This search sought the biaxial strain in the (0001) plane giving Cd2PbSe2S (P-3m1) a mean nearest-neighbour distance of 2.8577 Å, within 0.0020 Å. All runs used PET-MAD-S 1.6 with UPET. Runs were possible only at 0, +1.2, +2.4 and +3.6 %.

At 0 %, the first run gave 2.8453 Å.
The value so far was too low. Since stretching a crystal usually moves its atoms apart, the next run used +2.4 %, which gave 2.8726 Å.
A straight line through the two latest runs gave about +1.1 % for the target, so the next run was at +1.2 %, the closest available. It gave 2.8586 Å.
That met the target of 2.8577 Å within the tolerance, which closed the search.